Finding the pressure that gives MgZnCd2Te4 (Pm) a chosen minimum direct gap

I wanted to know at which pressure the minimum direct gap of MgZnCd2Te4 (Pm) reaches 1.59 eV, within 0.02 eV. I answered this with calculations using r2SCAN in GPAW 26.7.0. My runs can be set up at 0, 1.5, 3, 4.5 and 6 GPa and nowhere else.

A first calculation at 6 GPa gives 1.82 eV.

At the extreme setting used first, the result was too high. I therefore turned to the remaining side and ran 4.5 GPa, which gives 1.75 eV.

Taking the last two runs and joining them by a straight line gives about 1.1 GPa for the target. Running 1.5 GPa, the closest available, gives 1.59 eV.

I accepted this value, since it lies within the tolerance, and made no further runs.